Which of the crystals of four elements has the wanted band gap

The target is a band gap of 1.41 eV, within 0.07 eV. There are 9 crystals of four elements to choose from. Each is calculated in turn with PBE in VASP 6.6.1. Earlier calculations give the formation energy of each candidate. The table lists these values.

| candidate | structure | formation energy (eV/atom) |
|---|---|---|
| Mg2HfTiO6 | R3m | -2.768 |
| InTlAsI | Fmmm | -0.196 |
| CrAg6SiO8 | R3 | -1.009 |
| Ca2SbPS6 | Fm-3m | -0.548 |
| NaCaAlAs2 | Pmmm | -0.130 |
| LiCuOs2O6 | R32 | -1.019 |
| ZrHfSn2O6 | P4/mmm | -2.394 |
| LaZrFe4Si4 | C2/m | -0.603 |
| Sr2ZrGeS6 | P-3m1 | -1.264 |

For crystals of four elements, earlier results link the formation energy and the band gap. A higher formation energy mostly means a smaller band gap. The choice of candidates follows this rule. For LiCuOs2O6, the first candidate, the calculated band gap is 0.00 eV. This is too low, so the next candidate has a lower formation energy: ZrHfSn2O6, with -2.394 eV/atom. It gives 1.79 eV. Too high. A crystal with a higher formation energy is next. Sr2ZrGeS6 has -1.264 eV/atom and gives 0.16 eV. The search ends without a match. From the results so far and the search rule, the wanted crystal should have a formation energy between -2.394 eV/atom and -1.264 eV/atom. No untried candidate lies in that range. The closest result was that of ZrHfSn2O6, at 1.79 eV.